**Which of the crystals of space group P2_1/m meets a volume per atom target**

Question: which of 8 crystals of space group P2_1/m has a volume per atom of 24.09 Å³, within 0.20 Å³? The volume per atom is calculated for one candidate at a time with r2SCAN+rVV10 in VASP.

Candidates with their known mean atomic mass:

| candidate | mean atomic mass (u) |
|---|---|
| Al6Se7 | 55.0 |
| TiS3 | 36.0 |
| HfSeS | 96.5 |
| CuBiO2 | 76.1 |
| Sn2TeSe | 111.0 |
| ZrS3 | 46.9 |
| ZrSe3 | 82.0 |
| HfS3 | 68.7 |

Among crystals of space group P2_1/m, those with a higher mean atomic mass have mostly had a larger volume per atom in earlier results. The choice follows this trend. Starting with TiS3, the volume per atom comes out as 18.56 Å³. Being below the target, this result points to a crystal with a higher mean atomic mass. HfS3, whose mean atomic mass is 68.7 u, gives 20.33 Å³. Since the value is below the target, ZrSe3 follows, with its higher mean atomic mass of 82.0 u. It gives 24.13 Å³. This crystal meets the target within tolerance, found after three runs. End of search.